Among 10 crystals of two elements, the crystal with an electronic permittivity of 4.26, within 0.10, was searched for by calculating candidates individually with LDA in VASP 6.6.1. Prior to these calculations, all structures were relaxed with PBE.

The band gap of each candidate, as obtained in earlier calculations, appears in the table below.

```
candidate,structure,band gap (eV)
TlI,rock salt,2.0
BaCl2,fluorite,5.0
AlN,wurtzite,4.0
BaH2,fluorite,0.8
LiF,rock salt,8.6
BP,zinc blende,1.2
Si3N4,P6_3/m,4.1
BaF2,fluorite,6.3
ScF3,ReO3 type,6.0
NaF,rock salt,5.7
```

Among crystals of two elements, earlier results show that a larger band gap generally goes with a lower electronic permittivity. This trend guided the choice of candidates.

1. The initial candidate was BaCl2, whose electronic permittivity came out at 2.97.
2. The result lies below the target. The next candidate, AlN, has a smaller band gap (4.0 eV) and gave 4.55.
3. Fitting a straight line to the last two results suggests a band gap of roughly 4.2 eV. Si3N4, at 4.1 eV, is the closest of the candidates left and gave 4.30.

As the value lies within the tolerance, this is the crystal sought, found after three runs.